Among 13 crystals that contain titanium, one with a band gap of 0.616 eV, within 0.100 eV, is sought. Candidates are calculated one at a time with r2SCAN+D3(BJ)-ATM in the unnamed code. Each candidate's mean atomic mass, known beforehand, is given below.

```
candidate           structure  mean atomic mass (u)
ZrTiO4                  I-4m2                    34
Ti3NbN4                P4/mmm                    37
SrTiO3                    R-3                    37
TiSi2GeN4O2                P1                    26
Ti3Br2Cl4F6              C2/m                    37
HfTiS4                  P-3m1                    59
TiNbSi3Ge                C222                    50
HfTi3O8                  C222                    38
ZrTiS4                  P-3m1                    45
BaTiO3       cubic perovskite                    47
Zr4TiO10                 Immm                    38
ZrTi2Ta2Si5               R3m                    69
TiZnO3                    R-3                    32
```

For crystals that contain titanium, earlier results show that a higher mean atomic mass mostly goes with a smaller band gap, and this guides the choice.

1. For Ti3Br2Cl4F6, the first candidate, the band gap comes out as 1.179 eV.
2. Since the result lies above the target, the next candidate should have a higher mean atomic mass. The choice is ZrTiS4 (45 u), giving 0.577 eV.

The crystal sought is thus found, its value meeting the target of 0.616 eV within the tolerance.